Finding the biaxial strain in the (0001) plane at which Mo2Se3S (P3m1) reaches a target band gap

For Mo2Se3S (P3m1), the biaxial strain in the (0001) plane is sought at which the band gap comes to 0.454 eV, with a tolerance of 0.020 eV. Each run is an rSCAN calculation in GPAW. Structural relaxation preceded these calculations and was performed with r2SCAN+D3(BJ). Calculations are available only at -1, 0, +1 and +2 %.

The initial run is made at 0 % and gives 0.809 eV.
This is too high, and a single run does not show which direction lowers it, so a second run is made at +1 %. It gives 0.623 eV.
From a linear estimate through the last two points, the target lies at about +1.9 %. The next run therefore uses +2 % and gives 0.449 eV.
The run at +2 % gives 0.449 eV, which meets the target of 0.454 eV. The search took three runs.